Here the search runs over 13 crystals of space group Imm2 that contain phosphorus, seeking a band gap of 1.350 eV within 0.060 eV. We compute one candidate at a time, with PBE in CP2K. Structural relaxation was carried out earlier with PBEsol and not repeated for these calculations. The mean atomic mass is already known for every candidate and is listed below.

| candidate | mean atomic mass (u) |
|---|---|
| Nb2AsP | 72.9 |
| Al2InP3 | 43.6 |
| GaIn4As4P | 86.0 |
| Ta2AsP | 116.9 |
| Al5As2P3 | 37.8 |
| Al3In2AsP4 | 50.9 |
| Ga3P2N | 47.5 |
| Sn2Pb4P2O13 | 63.6 |
| TaNbP2 | 84.0 |
| AlGa4In2P7 | 53.7 |
| Al2In5As6P | 79.2 |
| GaIn2P3 | 65.4 |
| AlGaInP3 | 50.7 |

Earlier results for crystals of space group Imm2 that contain phosphorus show that those with a higher mean atomic mass mostly have a smaller band gap. This guides the choice of the next candidate.

1. Our first choice is Ta2AsP. Its band gap is 0.000 eV.
2. Since this falls short, we choose a candidate with a lower mean atomic mass, namely Nb2AsP (72.9 u). Its result is 0.000 eV.
3. That is too low, so next we take a crystal with a lower mean atomic mass: Al5As2P3, whose mean atomic mass is 37.8 u. It gives 1.339 eV.

The search is therefore over: this crystal meets the requirement.